# Search among crystals of the CsCl type for a wanted bulk modulus

Calculations with r2SCAN in VASP 6.6.1 were run one candidate at a time to find which of 11 crystals of the CsCl type had a bulk modulus of 136.1 GPa, within 6.0 GPa. The mean nearest-neighbour distance of each candidate was already known from earlier calculations and is listed below.

```
candidate	mean nearest-neighbour distance (Å)
LuRu	2.8759
ScRu	2.7708
ZrNi	2.7649
LuIr	2.8945
YHg	3.2091
LuAu	3.0402
AlRu	2.5845
TaNb	2.8608
TiAu	2.8221
NbW	2.7971
CsBr	3.7458
```

The choice of the next candidate followed earlier results for crystals of the CsCl type, in which a larger mean nearest-neighbour distance was mostly accompanied by a lower bulk modulus.

The search began with ZrNi. Its bulk modulus was calculated as 148.0 GPa.

The result was above the target, and we moved to a larger mean nearest-neighbour distance with TiAu (2.8221 Å), which gave 147.1 GPa.

Since the value was too high, the next candidate had a larger mean nearest-neighbour distance. This was LuRu, with a mean nearest-neighbour distance of 2.8759 Å, and it gave 136.9 GPa.

That result matched 136.1 GPa within the tolerance, so the search stopped after three runs.